Using HSE06 in VASP, we calculate the band gap of 11 crystals of space group I-42d one by one until a value of 1.3 eV, within 0.2 eV, is found. All structures used here were relaxed beforehand with r2SCAN.

The table below gives the known mean atomic mass for every candidate.

```
candidate,mean atomic mass (u)
In2BiAs,128.4
AlInAs2,72.9
BeSnP2,47.4
Hf2AlPt2Sb,149.3
In2SbAs,106.6
BeSiN2,16.3
CdSnP2,73.3
BeSnSb2,92.8
LiBO2,12.4
AlCuTe2,86.4
HfGe2N4,54.3
```

Among crystals of space group I-42d, a higher mean atomic mass mostly goes with a smaller band gap, according to earlier results. The search uses this trend.

BeSiN2 is calculated first and gives a band gap of 4.9 eV. To lower the result, we select CdSnP2, with a higher mean atomic mass of 73.3 u. Its value is 1.2 eV. With a result matching 1.3 eV, this crystal is the one sought, identified after two runs.